# Matching the volume per atom of Ti3Co3Si2Ge (P-62m) to a target through the strain along [1-100] under uniaxial stress

Question: which strain along [1-100] under uniaxial stress gives Ti3Co3Si2Ge (P-62m) a volume per atom of 13.33 Å³, to within 0.01 Å³? Runs with VASP at the PBE level settle it. We can run at -1, 0, +1 and +2 % and at no other setting.

The first run, at 0 %, gives 13.27 Å³.

Because stretching a crystal usually gives it more volume, a result that is too low points to +1 %. That run gives 13.33 Å³.

This lies close enough to the target of 13.33 Å³, and the search is complete after two runs.